This search asks which of 13 crystals that contain aluminium has an effective electron mass of 0.14 mₑ to within 0.01 mₑ. Candidates are calculated one by one with optB86b-vdW, using VASP.

Earlier calculations give the minimum direct gap for every candidate, as listed here.

| candidate | structure | minimum direct gap (eV) |
|---|---|---|
| AlIn2N3 | I-4m2 | 0.47 |
| Al4TeSeS2 | P3m1 | 1.13 |
| ScAlN2 | P4/mmm | 0.70 |
| GaAlN2 | P3m1 | 2.81 |
| AlGa2N3 | I-4m2 | 2.38 |
| AlBSbP | P3m1 | 1.13 |
| YAlO3 | cubic perovskite | 3.48 |
| AlB2N3 | I-4m2 | 3.64 |
| InAlN2 | P3m1 | 0.92 |
| AlBPN | P-6m2 | 0.83 |
| AlBN2 | P3m1 | 5.04 |
| GaAlN2 | R-3m | 2.74 |
| Al2TeSe | R3m | 1.25 |

In earlier results for crystals that contain aluminium, a larger minimum direct gap usually came with a larger effective electron mass. The search makes use of this. We start with AlIn2N3, which gives 0.08 mₑ. The result is below the target. Next is InAlN2, with a larger minimum direct gap of 0.92 eV, which gives 0.14 mₑ. This is the crystal we were after, which ends the search after two runs.